Here is how I searched 8 crystals of space group Cmc2_1 for a band gap of 4.5 eV, to within 0.1 eV. Each candidate was calculated separately with PBE in GPAW. The crystal structures I started from were relaxed with r2SCAN.

The mean atomic mass is already known for every candidate, and I list it below.

| candidate | mean atomic mass (u) |
|---|---|
| Y3AlO6 | 39.0 |
| LaY2AlO6 | 44.0 |
| MgCd2Se3 | 81.0 |
| Ba2YInSe5 | 97.0 |
| Na6ZnSe2S2 | 38.7 |
| MgCd2S3 | 57.6 |
| MgCd2Te3 | 105.3 |
| Zn3Se2S | 64.4 |

From what we already know about crystals of space group Cmc2_1, a smaller band gap usually comes with a higher mean atomic mass. That guided the next pick.

I began with MgCd2Te3 and found a band gap of 1.2 eV.

Too low. Next I took LaY2AlO6, whose mean atomic mass is lower (44.0 u), and got 4.5 eV.

So this is the crystal I was looking for, and I stopped after two runs.